The question is which of 9 crystals of space group Cc has a formation energy of -2.0644 eV/atom, within 0.0800 eV/atom. We calculate the formation energy with LDA in VASP, one candidate at a time.

Earlier calculations already give the volume per atom for every candidate. These values are collected here.

<table>
<tr><th>candidate</th><th>volume per atom (Å³)</th></tr>
<tr><td>HfSiN2O</td><td>14.79</td></tr>
<tr><td>Li2GeS3</td><td>19.14</td></tr>
<tr><td>ZrSiN2O</td><td>15.10</td></tr>
<tr><td>Ga2Te3</td><td>29.71</td></tr>
<tr><td>GaIn2P3</td><td>22.94</td></tr>
<tr><td>HfWO5</td><td>11.81</td></tr>
<tr><td>SiGeN2O</td><td>12.66</td></tr>
<tr><td>TiSiN2O</td><td>13.87</td></tr>
<tr><td>In2Te3</td><td>33.97</td></tr>
</table>

A useful guide comes from earlier results for crystals of space group Cc: where the volume per atom is larger, the formation energy is mostly higher as well.

We started with HfWO5, which gives -3.0334 eV/atom. This falls short of the target. A candidate with a larger volume per atom is needed, and Li2GeS3, with a volume per atom of 19.14 Å³, gives -0.9920 eV/atom. From a linear estimate through the last two points, the target corresponds to a volume per atom near 15.29 Å³. The closest candidate left is ZrSiN2O, at 15.10 Å³, which yields -2.0969 eV/atom. This crystal is the one we were looking for, so the search stops here.